**Which pressure gives TaCoRhRu (Pmmm) the desired Fermi velocity**

Target: a Fermi velocity of 3.688 ×10⁵ m/s for TaCoRhRu (Pmmm), within 0.007 ×10⁵ m/s. Setting: pressure. Method: PBE in SIESTA. Calculations are available only at 0, 2.5, 5 and 7.5 GPa.

A first run at 0 GPa yields 3.643 ×10⁵ m/s.

The search began at an end of the available settings. That result falls short of the target. The next candidate is 2.5 GPa, on the only side left. It yields 3.692 ×10⁵ m/s. This is within the tolerance of the target, so the search stops.